### A crystal with a given Debye temperature among crystals of space group P3m1

We search 8 crystals of space group P3m1 for a Debye temperature of 408.9 K, allowing 9.0 K. One candidate at a time is calculated with SevenNet-l3i5 in SevenNet 0.13.0.

From earlier calculations, the candidates have the following volumes per atom:

```
candidate    volume per atom (Å³)
Cd4TeSe3                   31.542
GaCuO2                     12.299
Cd2SeS                     28.063
Ga3AsPN                    18.568
AlGa3In2As6                25.734
Hf3CrMo2N6                 10.828
MgCd2Hg3S6                 26.146
CoNiRuSi6                  13.644
```

Guide for the search: in earlier results for crystals of space group P3m1, a larger volume per atom mostly came with a lower Debye temperature.

Starting with Cd4TeSe3, the Debye temperature comes out as 160.9 K.

Below the target: the next choice is GaCuO2, with a smaller volume per atom of 12.299 Å³, giving 288.5 K.

This is too low, so the next candidate has a smaller volume per atom: Hf3CrMo2N6, at 10.828 Å³. It gives 460.2 K.

The search ends without a match. From the results so far and the rule that guided the search, the wanted crystal should have a volume per atom between 10.828 Å³ and 12.299 Å³. None of the untried candidates falls in that range. The closest result is that of Hf3CrMo2N6, with 460.2 K.